A survey of crystals that contain silicon for a prescribed mean nearest-neighbour distance

The search covers 12 crystals that contain silicon, of which one with a mean nearest-neighbour distance of 2.56 Å, to within 0.03 Å, is required. Each candidate is calculated individually with PET-MAD-S 1.6 in UPET.

Known values of the mean atomic mass for all candidates are collected in the table below.

```
candidate      structure  mean atomic mass (u)
ZrHfSi2Ge4O16       C2/m                  36.3
BaSi6N8             Imm2                  27.9
Zr4Si7Ge              Cm                  52.8
YSi                 Cmcm                  58.5
SiSn3              P-4m2                  96.1
Si6Ge3Sn7             Pm                  76.1
SiGe2C              Pmm2                  46.3
Ni4SiGe3              Pm                  60.1
Mg4Si3GeN8            P1                  22.9
VWSi2               Pmmm                  72.7
Si3GeSnC3             Cm                  39.0
Si2GeSn            P-4m2                  61.9
```

Previous results for crystals that contain silicon indicate that the mean nearest-neighbour distance is mostly larger where the mean atomic mass is higher. This relation informs the selection.

The first calculation, for YSi, gives a mean nearest-neighbour distance of 2.72 Å.

Since the value exceeds the target, the next candidate should have a lower mean atomic mass. The choice falls on SiGe2C (46.3 u), which gives 2.16 Å.

A straight line through the preceding two results meets the target at a mean atomic mass of approximately 55.0 u. The candidate closest to this is Zr4Si7Ge, with 52.8 u, and it yields 2.58 Å.

This crystal thus satisfies the criterion, and the search ends here.